Among 11 crystals of space group P3m1, one with an effective electron mass of 0.354 mₑ, within 0.030 mₑ, is sought. Candidates are calculated one at a time with r2SCAN in VASP 6.6.1. Earlier calculations give the following values of minimum direct gap for the candidates:

```
candidate,minimum direct gap (eV)
La2Y2Sc2O9,3.48
Si3SnO8,3.90
Al5GaP6,2.62
Zn4Hg2SeS5,0.37
Mg3Zn3Te5S,1.87
ZnBeTe2,2.34
Al2BAsP2,0.88
ZrSi2C3,0.34
Zn3HgSe4,0.68
Mg3CdTeS3,1.48
ScAl3In2N6,1.11
```

In earlier results for crystals of space group P3m1, the effective electron mass is mostly larger where the minimum direct gap is larger. Candidates are chosen accordingly. For Zn4Hg2SeS5, the first candidate, the effective electron mass is 0.101 mₑ. Too low, hence a larger minimum direct gap. ScAl3In2N6, at 1.11 eV, gives 0.268 mₑ. The last two results, joined by a straight line, reach the target at a minimum direct gap of about 1.49 eV. Of the remaining crystals, Mg3CdTeS3 with 1.48 eV is closest. It gives 0.245 mₑ. Mg3CdTeS3 moved the result away from the target, so the minimum direct gap is not the only factor. The search continues. Since the value is too low, the search moves to a larger minimum direct gap: Mg3Zn3Te5S (1.87 eV), giving 0.164 mₑ. The result for Mg3Zn3Te5S goes the wrong way, showing that minimum direct gap is not all that counts. The search continues. Since the value is too low, the search moves to a larger minimum direct gap: ZnBeTe2 (2.34 eV), giving 0.357 mₑ. The value falls inside the tolerance, so the search stops with this crystal.